A mean nearest-neighbour distance of 2.816 Å, within 0.020 Å, is to be found among 11 crystals that contain selenium. Calculations with PBE in VASP 6.6.1 are carried out for one candidate at a time. For all candidates the mean atomic mass is known in advance. The values are given in the following table.

```
candidate    structure  mean atomic mass (u)
Zr2HfSe6         P-3m1                  92.8
Zn7HgSe7S           Pm                  77.7
Co2CuSe4        spinel                  71.0
ZnBe3TeSe2S         Cm                  51.3
GaInTl2Se4       I-42m                 113.6
MgZn5Se3S3        P3m1                  57.0
MgMnSe2          P-4m2                  59.3
GdSeS           P4/nmm                  89.4
IrSe2             Pa-3                 116.7
MnCdTeSe          P3m1                  93.5
CoAuSe4         P2_1/c                  95.3
```

The choice is guided by a trend seen in earlier results for crystals that contain selenium: among them, a higher mean atomic mass mostly goes with a larger mean nearest-neighbour distance.

As the first candidate, Zr2HfSe6 is taken. Its mean nearest-neighbour distance comes out as 2.840 Å. A crystal with a lower mean atomic mass is needed because the last value is too high. The choice falls on GdSeS (mean atomic mass 89.4 u), which gives 2.828 Å. The target of 2.816 Å is met within the tolerance, and the search among the crystals ends here.